# Tuning the uniaxial stress of CsRbCd2F6 (Fm-3m) by strain along [111] under uniaxial stress

Which strain along [111] under uniaxial stress gives CsRbCd2F6 (Fm-3m) a uniaxial stress of -1.11 GPa within 0.10 GPa? Calculations with PW91 in SIESTA answer this. Calculations are available only at -2, -1, +1 and +2 %.

At +2 %, the first calculation yields 1.01 GPa. The value so far is too high. Since more stretching needs more tensile stress, the next run uses +1 %, which gives 0.42 GPa. By a linear estimate, the target lies at about -1.6 %. The next run uses -2 %, the nearest available, and gives -1.15 GPa. This is within the tolerance, so the search ends after three runs.